For SrAgBi (P6_3/mmc), we search for the shear strain between [11-20] and [0001] that brings the mean nearest-neighbour distance to 3.069 Å, within 0.001 Å. Each run uses PET-MAD-S 1.6 in UPET. Only the settings 0, +1.12, +2.25 and +3.38 % are available for a run, and the search stays within them.

We start at 0 % and obtain 3.074 Å. The search starts at the end of the available range, but the value there is too high. As a result, every remaining candidate lies on one side, and +1.12 % comes next. It yields 3.069 Å. That is close enough to the target of 3.069 Å, and the search ends here.